The target is a density of 4.238 g/cm³ for RbVMnO6 (Imma), with a tolerance of 0.007 g/cm³. We vary the biaxial strain in the (100) plane and calculate each setting with LDA in the unnamed code. We can run the calculation at 0, +0.75, +1.5 and +2.25 %, and at no other setting.

At 0 %, the first calculation gives 4.286 g/cm³.

The result so far is too high, and stretching a crystal usually lowers its density. On that basis the search continues with +0.75 %, which returns 4.239 g/cm³. Since this is within the tolerance, we stop here.